This search covers 14 crystals that contain vanadium and looks for an elastic constant C13 of 77.3 GPa within 5.0 GPa, using PET-OMat-S+D3(BJ) as implemented in UPET for one candidate after another. Before starting, it helps to have the volume per atom of each candidate at hand. These values come from earlier calculations:

```
candidate         volume per atom (Å³)
VInC2 (P6_3mc)                  13.788
VCl2 (CdI2 type)                20.847
VI2 (CdI2 type)                 30.594
LuVS4 (I4_1/amd)                22.518
VSnS4 (P3m1)                    19.946
V3In3N8 (P-6)                   14.798
TaVO4 (R-3m)                     9.943
V2WMoO10 (P-4)                  13.625
Li7VO6 (R3)                      8.441
VAl3O6 (R3)                      9.076
VBr2 (CdI2 type)                24.741
TaVMo2O11 (R3m)                 15.067
ZrVSnS6 (P3m1)                  20.383
V2Sn2SeS7 (P3m1)                20.101
```

A useful guide for crystals that contain vanadium: in earlier results, a larger volume per atom mostly came with a lower elastic constant C13. We choose candidates with this in mind.

1. For VInC2, the first candidate, the elastic constant C13 is 94.5 GPa.
2. Above target, so we go to TaVMo2O11, whose volume per atom is larger at 15.067 Å³. Result: 37.7 GPa.
3. Too low. The next candidate is V3In3N8, with a smaller volume per atom of 14.798 Å³, and it gives 76.4 GPa.

This is within the tolerance, so the search ends with this crystal after three runs.